**Finding the biaxial strain in the (0001) plane that gives SnS2 (CdI2 type) a chosen density**

For SnS2 (CdI2 type), we want the biaxial strain in the (0001) plane that gives a density of 4.66 g/cm³ within 0.01 g/cm³. Calculations with MACE-MPA-0+D3(BJ) in MACE settle this. The set of possible settings is limited to -1.6, -0.8, 0, +0.8 and +1.6 %.

We start at 0 % and obtain 4.56 g/cm³.

The value so far is too low. Since stretching a crystal usually lowers its density, the next run uses -0.8 %, which gives 4.61 g/cm³.

From the last two runs, a linear estimate places the target at about -1.60 %. At -1.6 %, the nearest available setting, we obtain 4.66 g/cm³.

This meets the target of 4.66 g/cm³ within the tolerance, so no further runs are needed. In total the search took three runs.

The following table gives each of these runs in turn, from first to last.

```
strain (%)  density (g/cm³)
0                      4.56
-0.8                   4.61
-1.6                   4.66
```